To find which of 12 crystals that contain scandium reaches a band gap of 2.62 eV to within 0.20 eV, candidates were calculated in turn using PBE as implemented in GPAW with local orbitals. The underlying structures are those obtained from an earlier relaxation with PBEsol.

Each candidate's mean atomic mass, which is known in advance, appears in the following table.

```json
[
  {"candidate": "ScP", "structure": "rock salt", "mean atomic mass (u)": 37.97},
  {"candidate": "ScGaCu2O4", "structure": "P-3m1", "mean atomic mass (u)": 38.22},
  {"candidate": "ScInCu2", "structure": "Heusler", "mean atomic mass (u)": 71.72},
  {"candidate": "ScInN2", "structure": "P3m1", "mean atomic mass (u)": 46.95},
  {"candidate": "ScAlGa2N4", "structure": "P2/m", "mean atomic mass (u)": 33.43},
  {"candidate": "ScPO4", "structure": "I4_1/amd", "mean atomic mass (u)": 23.32},
  {"candidate": "ScAlGa4In2O12", "structure": "P1", "mean atomic mass (u)": 38.62},
  {"candidate": "MgScAg2", "structure": "Heusler", "mean atomic mass (u)": 71.25},
  {"candidate": "ScInSnSe4", "structure": "I-4m2", "mean atomic mass (u)": 84.91},
  {"candidate": "Sc2Si2O7", "structure": "C2/m", "mean atomic mass (u)": 23.46},
  {"candidate": "ScAlIn2N4", "structure": "P2/m", "mean atomic mass (u)": 44.70},
  {"candidate": "Sc2In2GeSnSe8", "structure": "C222", "mean atomic mass (u)": 81.62}
]
```

For crystals that contain scandium, earlier calculations indicate that the band gap is mostly smaller where the mean atomic mass is higher. The search made use of this. Starting with ScGaCu2O4, the calculation gives a band gap of 1.02 eV. Too low a value calls for a lower mean atomic mass, so ScPO4, with 23.32 u, follows and gives 4.49 eV. A linear estimate from the two latest results places the target near a mean atomic mass of 31.35 u. The nearest remaining crystal is ScAlGa2N4 (33.43 u), which yields 1.29 eV. From the last two results, a linear estimate points to a mean atomic mass of about 29.23 u. Among the crystals not yet calculated, Sc2Si2O7 lies nearest, at 23.46 u, and gives 4.30 eV. The search ended without a match. Taken together, the results and the rule that guided the search place the sought crystal at a mean atomic mass between 23.46 u and 33.43 u, yet none of the remaining candidates falls within that interval. The closest value obtained was that of ScAlGa2N4, at 1.29 eV.